Mean nearest-neighbour distance of Ta2AsP (Imm2) as a function of thickness of a film with (010) faces

At which thickness of a film with (010) faces does the mean nearest-neighbour distance of Ta2AsP (Imm2) reach 2.538 Å, within 0.004 Å? Calculations with PBE in GPAW are used to find out. For this, the options are 3.4, 5.1, 6.8 and 8.5 Å, with nothing outside that list.

The search opens with a run at 3.4 Å. The result is 2.465 Å. Run one used an extreme setting, and its value was too low. That leaves settings on one side only, and 5.1 Å comes next, giving 2.506 Å. Right direction, but still short of the target. The next run is further along, at 6.8 Å, and gives 2.527 Å. The result moved toward the target without reaching it, so 8.5 Å comes next. It gives 2.537 Å. This result is within tolerance, and the search is done.